### A crystal with the wanted minimum direct gap among crystals that contain molybdenum

This report tracks a search among 15 crystals that contain molybdenum for a minimum direct gap of 4.5 eV within 0.2 eV, using PBE0@PBE in GPAW, one candidate per run. All calculations use structures relaxed with PBE. Each candidate's mean atomic mass is known beforehand:

```
candidate             mean atomic mass (u)
WMoO6 (Pmm2)                            47
Li3AlMo2As2O14 (P-1)                    28
CsLiMoO4 (F-43m)                        43
Na2MoO4 (spinel)                        29
MgMoH2O5 (P-1)                          22
Sr2CaMoO6 (Fm-3m)                       41
W3MoO12 (Pmm2)                          52
WMoO6 (P4mm)                            47
BaHfMoO6 (F-43m)                        56
Ca2WMoO8 (C2)                           41
W3MoO12 (P4)                            52
SrMoO4 (I4_1/a)                         41
Li2HfMoO6 (C2)                          38
W2MoO9 (Cmmm)                           51
LaTlCdMoO6 (F-43m)                      65
```

In earlier results for crystals that contain molybdenum, the minimum direct gap is mostly smaller where the mean atomic mass is higher. This is used to pick candidates. The first candidate is W3MoO12 (P4), with a minimum direct gap of 2.7 eV. Below target. The next candidate, Sr2CaMoO6, has a lower mean atomic mass of 41 u and gives 4.6 eV. This crystal is therefore the one looked for. Search complete after two runs.